## Which of the crystals of space group P6/mmm has the wanted density

We search among 11 crystals of space group P6/mmm for one with a density of 8.08 g/cm³ within 0.40 g/cm³, computing one candidate after the other with r2SCAN in VASP.

The mean atomic mass is known beforehand for every candidate, as the table shows.

| candidate | mean atomic mass (u) |
|---|---|
| YCo5 | 63.93 |
| LuYRu6C4 | 76.53 |
| CaCd2 | 88.30 |
| LaPt5 | 185.72 |
| CaLi5 | 12.46 |
| LaPd5 | 111.83 |
| LaCo5 | 72.26 |
| YIr5 | 175.00 |
| LaYGe4 | 86.39 |
| ScCo5 | 56.60 |
| YNi4B | 55.75 |

Earlier results for crystals of space group P6/mmm show that those with a higher mean atomic mass mostly have a higher density. We use this to guide the choice.

We start with ScCo5, which gives 7.26 g/cm³. Since the value is too low, we choose YCo5, with a higher mean atomic mass of 63.93 u, and obtain 7.73 g/cm³. With this the target 8.08 g/cm³ is reached, and this crystal is our answer. The search uses two runs.